Screening crystals that contain aluminium for a target effective hole mass

This search looked for a crystal among 12 crystals that contain aluminium whose effective hole mass was 0.38 mₑ to within 0.03 mₑ. Each candidate was calculated separately with SG4 in VASP 6.6.1. Values of band gap for each candidate, taken from earlier calculations, were as follows.

| candidate | structure | band gap (eV) |
|---|---|---|
| Mg2AlGa3O8 | R-3m | 3.5 |
| Al2SbAs | R3m | 0.4 |
| NaAl2AgTe4 | I-4 | 1.5 |
| Al4GaSb2As3 | I-4m2 | 0.6 |
| Al6As5N | P31m | 0.7 |
| AlAs | wurtzite | 1.6 |
| LiAl2AgTe4 | I-4 | 1.8 |
| Al4GaAs3P2 | I-4m2 | 1.3 |
| AlAgTe2 | P-4m2 | 0.6 |
| AlAuSeS | I2_12_12_1 | 0.7 |
| AlN | wurtzite | 4.1 |
| Al3InO4 | Amm2 | 2.1 |

Candidates were picked using a trend seen in earlier results for crystals that contain aluminium, where those with a larger band gap mostly showed a larger effective hole mass. The first calculation, for Mg2AlGa3O8, gave 1.41 mₑ. Since the last result exceeded the target, Al4GaSb2As3 was tried next, as its band gap of 0.6 eV was smaller. It gave 0.18 mₑ. A straight line through the last two results gave about 1.1 eV for the band gap at the target. The candidate left closest to this was Al4GaAs3P2, at 1.3 eV, and it gave 0.25 mₑ. Since the last result fell short of the target, AlAs was tried next, as its band gap of 1.6 eV was larger. It gave 0.29 mₑ. The last two results, joined by a straight line, suggested a band gap of about 2.3 eV. The next run was therefore for Al3InO4, at 2.1 eV, and gave 0.95 mₑ. A straight line through the last two results put the target at a band gap of about 1.7 eV. Of the remaining candidates, LiAl2AgTe4 came nearest, with 1.8 eV, and it gave 0.37 mₑ. The target was met by LiAl2AgTe4, at 0.37 mₑ, after six runs in total.